Calculations with PBE in VASP were used to find the pressure at which In2Ge2O7 (C2/m) has a lattice parameter b of 8.6209 Å, within 0.0200 Å. No runs can be made at settings other than 0, 2.5, 5, 7.5 and 10 GPa.

The search was started at 0 GPa, where 8.9718 Å was obtained. So far the value is too high. The next setting, 5 GPa, was picked on the side indicated by the fact that pressure usually shortens the lattice parameters, and it gave 8.8071 Å. A linear estimate from the last two runs puts the target at about 10.7 GPa, so the nearest setting available, 10 GPa, was used next. It gave 8.6209 Å. This lies within the tolerance, and the search was stopped after three runs.